Search among films with (11-20) faces for a target electron affinity

The aim was to find which of 16 films with (11-20) faces had an electron affinity of 2.61 eV, within 0.10 eV. The electron affinity was calculated for one candidate at a time with PBE+D3(BJ) in GPAW. All crystal structures came from an earlier relaxation with PBEsol.

Earlier calculations had already given the band gap for every candidate, as shown in the following table.

```
candidate        crystal structure             film  band gap (eV)
GaInP2(11-20)                  R3m            8.0 Å            1.4
AlGa2P2N(11-20)               P3m1            5.5 Å            0.6
GaAgTeSe(11-20)               P3m1            5.8 Å            1.0
GaAlP2(11-20)                 P3m1            3.8 Å            2.1
BaPbH6(11-20)                 R-3m            3.6 Å            1.0
ZnCdSe2(11-20)                 R3m           10.3 Å            1.5
NaBiS2(11-20)                 R-3m            4.0 Å            2.3
Cd2SeS(11-20)                  R3m            4.2 Å            2.2
SrCaO2(11-20)                P-6m2            6.8 Å            1.0
SnC(11-20)                wurtzite  5.3 Å, H-capped            3.1
Si2Ge3C(11-20)                P3m1            3.7 Å            0.5
InAuTe2(11-20)                P3m1            9.1 Å            0.9
InAgSe2(11-20)                P3m1            8.6 Å            0.8
AlGaInP3(11-20)               P3m1            7.9 Å            1.4
SrBiSbO6(11-20)               P312            8.2 Å            0.9
CdTe(11-20)               wurtzite           13.8 Å            1.4
```

The choice of the next candidate was guided by earlier results for films with (11-20) faces: in these, a larger band gap was mostly found together with a smaller electron affinity. Si2Ge3C(11-20) was taken as the first candidate. Its electron affinity was 4.24 eV. Being too high, this pointed to a crystal with a larger band gap. The choice was ZnCdSe2(11-20), with 1.5 eV, and it gave 4.13 eV. The result was above the target, and the next candidate was chosen with a larger band gap. This was NaBiS2(11-20) (2.3 eV), which gave 2.55 eV. This was the crystal that had been looked for, and the search ended after three runs.